# Searching crystals that contain magnesium for a target elastic constant C11

We look for a crystal with an elastic constant C11 of 113 GPa, allowing 4 GPa, among 12 crystals that contain magnesium. One candidate at a time is calculated with MACE-MPA-0 in MACE. For each candidate, the mean nearest-neighbour distance is already known from previous calculations:

| candidate | structure | mean nearest-neighbour distance (Å) |
|---|---|---|
| Mg2ZnCdO4 | R-3m | 2.1733 |
| Mg3Cu3As4 | P-43m | 2.5189 |
| Mg3Pd3As4 | P-43m | 2.5711 |
| MgZn4CdO6 | P3m1 | 2.0146 |
| MgCdTe2 | P-3m1 | 3.0219 |
| RbMgScN2 | P-4m2 | 2.3428 |
| MgZn2HgTe4 | P-4m2 | 2.7377 |
| MgSnTe2 | P4/mmm | 3.1028 |
| Mg3Cu5SeS7 | P3m1 | 2.3361 |
| Mg5TeS4 | R-3m | 2.6550 |
| MgCuSeS | P3m1 | 2.3791 |
| Mg5ZnS6 | P4/mmm | 2.5898 |

Earlier data on crystals that contain magnesium show a tendency that helps here. Those with a larger mean nearest-neighbour distance mostly have a lower elastic constant C11, and the next candidate is chosen accordingly.

For Mg3Pd3As4, the first candidate, the calculated elastic constant C11 is 82 GPa. That is too low, so the next candidate has a smaller mean nearest-neighbour distance: MgCuSeS, with 2.3791 Å. It gives 74 GPa. Contrary to the rule of thumb, MgCuSeS takes the value further from the target. Clearly the mean nearest-neighbour distance is not the only factor, and we go on. Since the result lies below the target, we turn to a crystal with a smaller mean nearest-neighbour distance. This is MgZn4CdO6, at 2.0146 Å, and it gives 162 GPa. A linear estimate through the last two results gives a mean nearest-neighbour distance of about 2.2176 Å. Next is Mg2ZnCdO4, with 2.1733 Å, the closest among the remaining candidates. The result is 247 GPa. This is a step in the wrong direction. For Mg2ZnCdO4 the mean nearest-neighbour distance did not predict the result well, which shows that other factors matter too. The search goes on. Since the result lies above the target, we turn to a crystal with a larger mean nearest-neighbour distance. This is RbMgScN2, at 2.3428 Å, and it gives 114 GPa. The search ends with this crystal, after five runs.